# Adjusting share of Se replaced by S to bring MgSe (wurtzite) to a target distance to the site's neighbours

Target for MgSe (wurtzite): a distance to the site's neighbours of 2.4768 Å, within 0.0007 Å. I vary the share of Se replaced by S and calculate each setting with r2SCAN in the unnamed code. The settings available to me are 0, 2.78, 4.17 and 6.25 %, and no others.

Run 1, at 0 %, gives 2.5756 Å. My first run was at one end of the range of settings, and its value came out too high. That leaves only settings on one side, so I ran 2.78 % next. It gives 2.4795 Å. Still short of the target in the same direction, so next is 4.17 %. Result: 2.4769 Å. That is inside the tolerance, and I need no further runs.